Finding a crystal with a chosen elastic constant C13 among crystals of space group P-3m1 that contain tellurium

An elastic constant C13 of 41 GPa, to within 2 GPa, is sought among 15 crystals of space group P-3m1 that contain tellurium. Each candidate in turn is calculated with PET-OMat-S in UPET.

The following table lists the formation energy of the candidates, drawn from calculations carried out earlier.

| candidate | formation energy (eV/atom) |
|---|---|
| GeSn2Te2Se | −0.268 |
| CoPtTe2 | −0.138 |
| ZrPdTe4 | −0.595 |
| CdPb2Te2Se | −0.418 |
| CdPb2Te3 | −0.366 |
| Sn3TeSe2 | −0.388 |
| GaAuTe2 | −0.064 |
| Ni5Te8 | −0.221 |
| Ge2SnTe2Se | −0.173 |
| NaLiCu2Te2 | −0.512 |
| Mg3Te2Se | −0.931 |
| VAuTe2 | −0.119 |
| PdPtTe4 | −0.386 |
| NiCuTe2 | −0.093 |
| AlAgTe2 | −0.200 |

Previous work on crystals of space group P-3m1 that contain tellurium shows that a higher formation energy usually goes with a higher elastic constant C13. Within crystals of space group P-3m1 that contain tellurium, this serves as a guide when choosing which candidate to calculate. First, NiCuTe2 is calculated, giving an elastic constant C13 of 65 GPa. The result is above the target, which points to a crystal with a lower formation energy. CdPb2Te2Se, whose formation energy is −0.418 eV/atom, gives 34 GPa. On a straight line through the two latest results, the target corresponds to a formation energy of about −0.345 eV/atom. Among the remaining candidates CdPb2Te3 is nearest, with −0.366 eV/atom. Its value is 32 GPa. The value for CdPb2Te3 departs from the target, contrary to expectation from its formation energy. Other factors play a part, and the search proceeds. Since the result falls short of the target, Ni5Te8 is chosen next for its higher formation energy of −0.221 eV/atom. Its value is 41 GPa. The crystal sought has therefore been found, after four runs.